### Share of Zr replaced by Hf as a handle on the density of La4Zr3O12 (R-3)

The task is to find the share of Zr replaced by Hf that brings the density of La4Zr3O12 (R-3) to 7.8 g/cm³, within 0.1 g/cm³, using PBEsol in VASP. Before guessing, remember that the setting can only be 0, 33.3, 66.7 and 100 %, because those are the runs we are able to do.

First we try 100 %, which gives 8.4 g/cm³. Look at where we started: an end of the range, and the value was already too high. Only one direction is left, so we go to 66.7 %, which gives 7.8 g/cm³. Here the result is inside the tolerance, and the search is done after two runs.